We wanted to find the pressure at which GeTe (R3m) had a volume per atom of 27.908 Å³, give or take 0.100 Å³. For that we ran r2SCAN in VASP. Only the settings 0, 1, 2, 3 and 4 GPa are admissible for the calculations.

We started at 3 GPa and got 25.830 Å³.

At this point the value was too low. We knew that pressure lowers the volume per atom, so we moved to 1 GPa, which gave 27.049 Å³.

Joining the last two results with a straight line pointed to about −0.4 GPa for the target. The run at 0 GPa, the nearest available setting, gave 27.873 Å³.

So we had hit the target within the tolerance and stopped.

To keep track, we put all of those runs into one table, in the order we ran them.

```
pressure (GPa),volume per atom (Å³)
3,25.830
1,27.049
0,27.873
```